LiAl (Fd-3m): tuning the volume per atom through the strain along [111] under uniaxial stress

For LiAl (Fd-3m), the volume per atom depends on the strain along [111] under uniaxial stress. The aim is a volume per atom of 16.53 Å³, within 0.04 Å³. We calculate it with PW91 in VASP 6.6.1. Calculations are available only at the following settings: -3, -1.5, 0, +1.5 and +3 %.

The search starts at +1.5 %, which gives 16.32 Å³.

The current value is too low. We recall that stretching a crystal usually gives it more volume. This points to +3 % as the next setting, and the calculation gives 16.52 Å³. The target of 16.53 Å³ is thus met. The search required two runs.